### PtSn2Se2S4 (P3m1): which pressure gave the lattice parameter a we were after

The question was at which pressure the lattice parameter a of PtSn2Se2S4 (P3m1) would reach 3.685 Å, within 0.001 Å, and we answered it with PBE+D3(BJ) calculations in VASP. Only the settings 0, 1, 2, 3 and 4 GPa are admissible for the calculations.

To begin with we ran at 0 GPa, and the result was 3.697 Å. Since pressure usually shortens the lattice parameters, and our value was too high, we went to 2 GPa next. It came out at 3.685 Å. That landed within the tolerance, which ended the search.